## Search over biaxial strain in the (0001) plane for a prescribed volume per atom of MgCdTe2 (R3m)

We sought the biaxial strain in the (0001) plane at which the volume per atom of MgCdTe2 (R3m) reaches 32.821 Å³, within 0.060 Å³, using PBEsol calculations in GPAW. Runs are available at -3, -2, -1 and 0 % and at no other settings.

At 0 %, the calculated value is 33.578 Å³. The current value is too high. As stretching a crystal usually gives it more volume, the appropriate next setting is -1 %, and this yields 33.197 Å³. From the last two runs, a linear estimate puts the target at approximately -2.0 %. At -2 %, the closest available setting, the value is 32.815 Å³. With the target of 32.821 Å³ now matched within the tolerance, the search ends after three runs.

A full record of the runs, in the order in which they were made, is given below.

```
strain (%)  volume per atom (Å³)
0                         33.578
-1                        33.197
-2                        32.815
```